## Searching crystals of three elements for a target band gap

Which of these 11 crystals of three elements comes to a band gap of 1.5 eV, within 0.2 eV? Each is calculated in turn with rev-vdW-DF2 using CP2K 2026.2. The structures used here had first been relaxed with r2SCAN. The mean atomic mass of each candidate is already known and listed below.

```
candidate,structure,mean atomic mass (u)
MgSO4,Cmcm,20.1
BaRh2Ge2,I4/mmm,97.7
Nb2Pd3Se8,Pbam,87.4
Li5Cl2F3,R-3m,16.3
Ta2VC3,P-3m1,74.8
Ti3Nb2N5,R-3m,39.9
NiRuSi2,P2_1,54.0
Ru3MoSi2,P4/mmm,75.9
CaSnO3,cubic perovskite,41.4
CaHfO3,cubic perovskite,53.3
Sc2H2C,I-4m2,20.8
```

For crystals of three elements, previous calculations show a trend: as the mean atomic mass rises, the band gap mostly falls. A higher mean atomic mass therefore suggests a smaller band gap.

1. Starting with Nb2Pd3Se8, we obtain a band gap of 0.5 eV.
2. The result is below the target. We turn to Ru3MoSi2, whose mean atomic mass is lower at 75.9 u, and obtain 0.0 eV.
3. The result for Ru3MoSi2 moved away from the target, against the rule of thumb. So the mean atomic mass is not all that counts, and the search continues. Since the value falls short of the target, NiRuSi2 follows, with a lower mean atomic mass of 54.0 u. It yields 0.0 eV.
4. To raise the result, we choose CaSnO3, whose mean atomic mass of 41.4 u is lower. The calculation gives 1.6 eV.

With a value this close to the target of 1.5 eV, this crystal is the answer, found after four runs.